The aim is to find, among 12 crystals that contain niobium, one with a formation energy of −0.92 eV/atom within 0.09 eV/atom. Candidates are calculated one by one using PBE in SIESTA 5.4.2. The volume per atom of each candidate is known from earlier calculations and is listed below.

| candidate | structure | volume per atom (Å³) |
|---|---|---|
| TaNb3C4 | Cmmm | 11.30 |
| TaNbV3Mn | R3m | 14.71 |
| TaNbO4F2 | Pmmm | 15.51 |
| TiTa2Nb2C5 | Cm | 11.10 |
| ZrTaNbGa9 | Cm | 16.66 |
| TiNbSi2 | P-6m2 | 15.71 |
| HfNbPb2O6 | P4/mmm | 14.08 |
| LiNbO3 | R3m | 12.71 |
| NbWO4 | Cmmm | 11.66 |
| Nb3Os | Pm-3n | 17.26 |
| ScNbGa2 | P4/mmm | 17.60 |
| Nb3Zn | Pmm2 | 17.47 |

The choice of candidate is guided by earlier results for crystals that contain niobium: in these, the volume per atom and formation energy mostly rise together, so a larger volume per atom points to a higher formation energy. For the first candidate, ZrTaNbGa9, the result is −0.31 eV/atom. As the value exceeds the target, a crystal with a smaller volume per atom is chosen next. This is TaNbO4F2, at 15.51 Å³, and the result is −2.86 eV/atom. A straight line through the last two results puts the target at a volume per atom of about 16.38 Å³. Of the remaining candidates, TiNbSi2 comes closest (15.71 Å³), and it gives −0.40 eV/atom. The search ends here without a match. On the basis of the results so far and the rule guiding the search, the wanted crystal should have a volume per atom between 15.51 Å³ and 15.71 Å³, but none of the candidates not yet calculated falls in that range. The closest result was that of TiNbSi2, at −0.40 eV/atom.